My aim in this section is to find the pressure at which V2Ni (antifluorite) attains a density of states near the Fermi level of 1.76 states/eV per atom, to within 0.01 states/eV per atom. The calculations were done with PBE, using CP2K. The available data are limited to the settings 0, 3, 6 and 12 GPa.

A first calculation at 6 GPa yields 1.84 states/eV per atom. This is too high. Since one run does not tell me in which direction to move, I made a second run at 12 GPa, which gives 1.76 states/eV per atom. The result falls within the tolerance, and two runs were enough to reach it.